# Searching crystals of three elements for a given effective electron mass

Calculations with r2SCAN+rVV10 in VASP, done one candidate at a time, were used to find which of 8 crystals of three elements has an effective electron mass of 0.60 mₑ, within 0.02 mₑ.

Each candidate already has a calculated minimum direct gap from earlier work. These are the values:

```
candidate	structure	minimum direct gap (eV)
TiPtS4	C2/m	0.67
Mo2Te3S	Imm2	0.73
TaAgO3	R-3c	2.29
Cd2SeS	P-4m2	1.19
GeSnO3	C2/m	1.18
TiCoSb	half-Heusler	1.93
ScAlO3	cubic perovskite	2.69
AlPS4	I-4	2.99
```

Previous results for crystals of three elements say that a larger minimum direct gap mostly means a larger effective electron mass, at least within this group. The search relies on that.

1. I started with TiCoSb. Result: 1.99 mₑ.
2. That is above target. Next is Mo2Te3S, with a smaller minimum direct gap of 0.73 eV. Result: 0.61 mₑ.

That is close enough to 0.60 mₑ to be within the tolerance, so this crystal is the one sought.